There are 10 crystals that contain carbon to choose from, and the one wanted has an elastic constant C11 of 288.04 GPa, to within 20.00 GPa. Its elastic constant C11 is found by calculations with MACE-MPA-0 in MACE 0.3.16, done for one candidate after another. From previous calculations, the formation energy is known for all of the candidates. These values are collected in the table.

```
candidate,formation energy (eV/atom)
Si14GeC (P-42m),0.096
CuHgC2O6 (R-3),-1.116
Ti2Mo2CN (I-4m2),-0.570
Hf2Ti2C3N (R-3m),-1.122
PtSi5SnC5 (P3m1),-0.031
TiNb3C2N2 (P-6m2),-0.907
Hf5NbC2N4 (P-3m1),-1.484
Zr5NbC3N3 (P3m1),-1.270
In4CN3 (Pm-3m),0.535
HfTa3P2C2 (P3m1),-0.593
```

Earlier results for crystals that contain carbon show that those with a higher formation energy mostly have a lower value of the elastic constant C11. This was used to guide the choice of candidates.

For the first candidate, Si14GeC, the calculated elastic constant C11 is 110.17 GPa. Since the result is below the target, a crystal with a lower formation energy is chosen next. This is HfTa3P2C2, whose formation energy is -0.593 eV/atom, and it gives 351.12 GPa. A linear estimate points to a formation energy of about -0.413 eV/atom. Among the remaining crystals, Ti2Mo2CN is closest (-0.570 eV/atom). For it, 417.91 GPa is found. The result for Ti2Mo2CN moved away from the target, against the rule of thumb, so the formation energy is not all that counts. The search goes on from here. Since the result is above the target, a crystal with a higher formation energy is chosen next. This is PtSi5SnC5, whose formation energy is -0.031 eV/atom, and it gives 282.20 GPa. This matches the target of 288.04 GPa within the tolerance, so the search among the crystals ends here.